The maximum zone-centre phonon frequency without LO shift of 13 crystals that contain hafnium is calculated one candidate at a time, with PET-OMat-S in UPET 0.3.1, until one reaches 363.7 cm⁻¹ within 20.0 cm⁻¹.

The candidates and their known mean atomic mass are as follows.

| candidate | mean atomic mass (u) |
|---|---|
| Hf5S4 (I4/m) | 113 |
| Hf2W2CN3 (P-6m2) | 97 |
| HfWSi2Ge2 (C2) | 94 |
| ZrHfSiGe (Pmm2) | 93 |
| Zr3HfSi3Ge (Pm) | 76 |
| ScHf2V (Pmm2) | 113 |
| HfMo2N3 (C2/m) | 69 |
| Hf2CrN3 (P-3m1) | 75 |
| HfTi2C2N (P-3m1) | 52 |
| HfAg2WO6 (C2) | 67 |
| HfGe2Sn (R3m) | 111 |
| Hf3Sn3N8 (R3) | 72 |
| Hf6Sn2B (P-62m) | 147 |

Earlier results for crystals that contain hafnium show that a higher mean atomic mass mostly goes with a lower maximum zone-centre phonon frequency without LO shift. This guides the choice of candidates.

1. Starting with Hf5S4 gives a maximum zone-centre phonon frequency without LO shift of 298.6 cm⁻¹.
2. The value lies below the target, so HfGe2Sn is chosen for its lower mean atomic mass, 111 u. It yields 204.6 cm⁻¹.
3. The rule of thumb fails for HfGe2Sn, whose result lies further from the target. The mean atomic mass is not the only factor. Since the result is too low, ZrHfSiGe is chosen next for its lower mean atomic mass of 93 u. The result is 332.2 cm⁻¹.
4. The result lies below the target, so Zr3HfSi3Ge is tried next, as its mean atomic mass is lower (76 u). It gives 378.1 cm⁻¹.

This is within the tolerance, and the search stops at this crystal after four runs.